### On the strain along [0001] under uniaxial stress required for a given density of ZnCdSn2O6 (R3)

At which strain along [0001] under uniaxial stress does the density of ZnCdSn2O6 (R3) come to 6.64 g/cm³, within 0.01 g/cm³? Calculations with PBE, carried out in Quantum ESPRESSO, are used to answer this. Only the settings 0, +1.2, +2.4 and +3.6 % are available for the runs.

At 0 %, the first calculation yields 6.69 g/cm³. The result so far is too high, and since stretching a crystal usually lowers its density, the setting +2.4 % is the appropriate next step. It gives 6.59 g/cm³. Drawing a straight line through the last two points puts the target near +1.2 %. The next run is therefore made at +1.2 %, the nearest available setting, and gives 6.64 g/cm³. This lies within the tolerance of the target value, and no further runs are needed.